# Searching crystals that contain yttrium for a target volume per atom

Using TPSS in VASP, we go through 10 crystals that contain yttrium one by one, looking for a volume per atom of 21.08 Å³ within 0.60 Å³. We already have the mean atomic mass for all candidates, as listed below.

| candidate | mean atomic mass (u) |
|---|---|
| Y2Si2O7 (C2/m) | 31.45 |
| YP (rock salt) | 59.94 |
| Y4Hf3SnO14 (R-3m) | 56.08 |
| YScTaNbO8 (P2) | 44.64 |
| YAlO3 (I4/mcm) | 32.78 |
| CaYPS (P4/mmm) | 48.00 |
| KYS2 (R-3m) | 48.03 |
| YBi (rock salt) | 148.94 |
| YB6 (Pm-3m) | 21.97 |
| Y2GaN3 (Cm) | 48.26 |

In earlier results for crystals that contain yttrium, the ones whose mean atomic mass is higher mostly have a volume per atom that is larger, so the mean atomic mass is a useful guide here.

1. Our first calculation is for YScTaNbO8 and gives 12.39 Å³.
2. Below the target. YP has a higher mean atomic mass, 59.94 u, and gives 22.80 Å³.
3. A straight line through the last two results puts the target at a mean atomic mass of about 57.41 u. Of the candidates left, Y4Hf3SnO14 comes nearest (56.08 u), and it gives 13.04 Å³.

No candidate left to try has a mean atomic mass between 56.08 u and 59.94 u, which is where the results so far and the search rule place the wanted crystal. The search therefore ends without finding it. For reference, the closest value was 22.80 Å³, for YP.